One candidate at a time, the minimum direct gap of 14 crystals that contain selenium is calculated with LDA in VASP until one comes to 0.77 eV, within 0.05 eV. Before these calculations, all structures were relaxed with PBE.

Each candidate's mean atomic mass is available in advance, as listed here.

```json
[
  {"candidate": "GeSe2 (I-42d)", "mean atomic mass (u)": 76.86},
  {"candidate": "CdPbSeS (R3m)", "mean atomic mass (u)": 107.66},
  {"candidate": "AlGaSeO6 (P-42_1m)", "mean atomic mass (u)": 30.19},
  {"candidate": "MgZnSe2 (P6_3mc)", "mean atomic mass (u)": 61.91},
  {"candidate": "Zn2SeS (R3m)", "mean atomic mass (u)": 60.45},
  {"candidate": "Ga4Te2SeS (Pm)", "mean atomic mass (u)": 80.64},
  {"candidate": "Pb3SeS2 (P-3m1)", "mean atomic mass (u)": 127.45},
  {"candidate": "Zr3TiSe8 (Amm2)", "mean atomic mass (u)": 79.44},
  {"candidate": "ZnCd2SeS2 (P3m1)", "mean atomic mass (u)": 72.22},
  {"candidate": "Ge6Te3Se2S (C2/m)", "mean atomic mass (u)": 84.05},
  {"candidate": "Pb6Te3Se2S (C2/m)", "mean atomic mass (u)": 151.33},
  {"candidate": "MgSeO4 (Cmcm)", "mean atomic mass (u)": 27.88},
  {"candidate": "Cs2Zn3SeN2 (P6/mmm)", "mean atomic mass (u)": 71.12},
  {"candidate": "Pb2SeS (P4/mmm)", "mean atomic mass (u)": 131.36}
]
```

In earlier results for crystals that contain selenium, the minimum direct gap is mostly smaller when the mean atomic mass is higher. This is used to choose the next candidate. Run 1 is Zr3TiSe8. Its minimum direct gap is 0.62 eV. Since the value is below the target, a candidate with a lower mean atomic mass follows: ZnCd2SeS2, at 72.22 u. Result: 0.78 eV. The target value 0.77 eV is met by this crystal, and the search stops.